For MgZnO2 (P3m1), the pressure is varied until the minimum direct gap equals 1.82 eV within 0.03 eV. Each run uses PBEsol in VASP 6.6.1. For this search, runs are limited to 0, 4, 8 and 16 GPa.

The first run, at 0 GPa, gives 1.69 eV. Because the starting setting lies at the edge of the range and its result is too low, the remaining settings all lie on one side. Of these, 4 GPa is run next and yields 1.76 eV.

A straight line through the two latest results gives about 7.4 GPa. The nearest setting that can be used is 8 GPa. It gives 1.83 eV. The value is within the tolerance. The search ends.